**Search among crystals of space group P6_3mc for a crystal with a prescribed elastic constant C44**

The aim was to identify, among 10 crystals of space group P6_3mc, a crystal whose elastic constant C44 is 13.95 GPa to within 2.00 GPa, with each candidate calculated in turn by PBE in VASP. The following table collects the formation energies of the candidates, which are known from earlier calculations.

\begin{tabular}{lr}
\hline
candidate & formation energy (eV/atom) \\
\hline
Ga2InN3 & -0.2123 \\
SiC & -0.2722 \\
MgBeSe2 & -0.9234 \\
CaIn2SbP & -0.4772 \\
K6ZnTe4 & -0.9643 \\
Ga2InP3 & -0.3190 \\
Ga2InSb3 & -0.1160 \\
SiGe & 0.0397 \\
MgCd2Se3 & -0.8292 \\
Ga2InAs3 & -0.2761 \\
\hline
\end{tabular}

In earlier results for crystals of space group P6_3mc, crystals with a higher formation energy mostly had a higher elastic constant C44 as well, which guides the selection here.

The first candidate is K6ZnTe4, with a calculated elastic constant C44 of 7.84 GPa. The value lies below the target, and the next candidate, MgCd2Se3, has a higher formation energy of −0.8292 eV/atom. It yields 13.07 GPa. As this value agrees with 13.95 GPa within the tolerance, this is the crystal sought, and the search ends here.